For 11 films with (11-20) faces that contain selenium, the aim is to find one with an ionisation energy of 4.46 eV (tolerance 0.07 eV). The ionisation energy was obtained one candidate at a time, using r2SCAN+rVV10 in VASP. Geometries were taken from a previous relaxation with PBEsol.

Values of band gap known from earlier calculations are listed below for each candidate:

| candidate | crystal structure | film | band gap (eV) |
|---|---|---|---|
| GaCuSeS(11-20) | P3m1 | 7.7 Å | 0.956 |
| Ge2SnSe2S(11-20) | P3m1 | 5.9 Å | 0.543 |
| MgZnSe2(11-20) | P3m1 | 8.2 Å | 2.964 |
| CdPbTeSe(11-20) | R3m | 8.5 Å | 1.147 |
| GeSnTeSe(11-20) | R3m | 4.2 Å | 0.947 |
| Hg2TeSe(11-20) | R3m | 11.2 Å | 0.523 |
| Pb5Te4Se(11-20) | R-3m | 9.0 Å | 1.080 |
| Zn2SeS(11-20) | R3m | 3.9 Å | 3.097 |
| K3Ca3Se2C3O7F3(11-20) | – | 8 Å, Se at the surface | 3.264 |
| NiTeSe(11-20) | P3m1 | 3.7 Å | 0.151 |
| Li2Ga2SeS3(11-20) | – | 8 Å, Se at the surface | 2.400 |

For films with (11-20) faces that contain selenium, earlier results show that a larger band gap mostly goes with a higher ionisation energy. This was used to guide the choice.

Starting with Ge2SnSe2S(11-20), a value of 4.66 eV is found.

To bring the result down, NiTeSe(11-20) was tried, having a smaller band gap of 0.151 eV. It gives 4.46 eV.

This is therefore the crystal that was being looked for, with the target of 4.46 eV met within tolerance.